VTl3Se4 (I-43m): tuning the lattice parameter a through the share of Se replaced by As

The target is a lattice parameter a of 7.6089 Å for VTl3Se4 (I-43m), with a tolerance of 0.0050 Å. The setting to be varied is the share of Se replaced by As. All runs use PBEsol in VASP 6.6.1. Runs are possible at 0, 6.25, 12.5 and 25 %, and at no other setting.

We begin at 25 %. The result is 7.5616 Å. The value from the first run is too low. That run used the outermost setting, so nothing lies further in that direction. We therefore turn to 6.25 %, and obtain 7.6329 Å. A straight line through the two latest results suggests about 12.6 %. Since 12.5 % is the nearest setting, we run there. It gives 7.6091 Å. This is within the tolerance. No further run is needed.